At which biaxial strain in the (001) plane does the band gap of TaAgO3 (cubic perovskite) reach 1.385 eV, within 0.010 eV? Calculations with LDA in SIESTA 5.4.2 answer this. Before these calculations, the structures had been relaxed with PBEsol. Only the settings 0, +1.5, +3 and +4.5 % are available for the runs, so the answer has to be one of these.

The first run, at 0 %, gives 1.608 eV. Next comes +3 %, which gives 1.465 eV. It is chosen because the first run, made at the extreme setting, gave a value that was too high, so only settings on the opposite side are left to try.

The linear estimate from the last two runs is about +4.7 %. The closest setting we can use is +4.5 %, and there the result is 1.387 eV. The search is therefore complete after three runs, with the result within the tolerance.